This search looks for the strain along [001] under uniaxial stress that gives TiMo (Cmmm) a mean nearest-neighbour distance of 2.702 Å, allowing 0.003 Å. All runs are done in VASP with r2SCAN+rVV10. Only the settings -1.5, 0, +1.5 and +3 % are accessible to the calculations.

The first run, at 0 %, gives 2.658 Å. With the result too low, the search turns to the side indicated by physics: stretching a crystal usually moves its atoms apart. Accordingly, +1.5 % is run next and returns 2.679 Å.

The last two runs define a straight line that meets the target at about +3.1 %. At +3 %, the nearest setting available, the result is 2.702 Å. With this result inside the tolerance of the target, the search is complete.

The table that follows summarizes every run, in the order in which it was made.

| strain (%) | mean nearest-neighbour distance (Å) |
|---|---|
| 0 | 2.658 |
| 1.5 | 2.679 |
| 3 | 2.702 |